# Search over pressure for a given minimum direct gap of Zn2TeSe (P3m1)

The aim is to find the pressure at which the minimum direct gap of Zn2TeSe (P3m1) reaches 1.562 eV, within 0.010 eV. This is determined from HSE06@PBE calculations in GPAW. Geometries come from a prior relaxation with PBEsol. Only the following settings can be computed: 0, 2, 4, 6 and 8 GPa.

Starting at 0 GPa, the result is 1.362 eV.
Starting from an extreme setting gave a value that is too low. That leaves settings on one side only, and the next run, with 4 GPa, gives 1.503 eV.
A linear estimate based on the last two runs gives roughly 5.7 GPa. The next run uses 6 GPa, nearest to that, and yields 1.557 eV.
This run is within the tolerance. No further settings are tried.